# Finding the strain along [001] under uniaxial stress that gives SrTe (rock salt) a target volume per atom

We want the volume per atom of SrTe (rock salt) to come to 35.876 Å³, give or take 0.040 Å³, and we look for the strain along [001] under uniaxial stress that does this. Each run is a PBEsol calculation in VASP. We can only run the calculation at the following settings: -3, -2, -1 and 0 %.

The first run, at 0 %, gives 36.173 Å³.
So far the result is too high. We know that stretching a crystal usually gives it more volume, and this tells us which side to move to. The next setting is −2 %, and it gives 35.604 Å³.
From the last two runs, a straight line suggests −1.0 %. We take the nearest available setting, −1 %, and obtain 35.889 Å³.
This matches the target of 35.876 Å³ within the tolerance, so the search stops after three runs.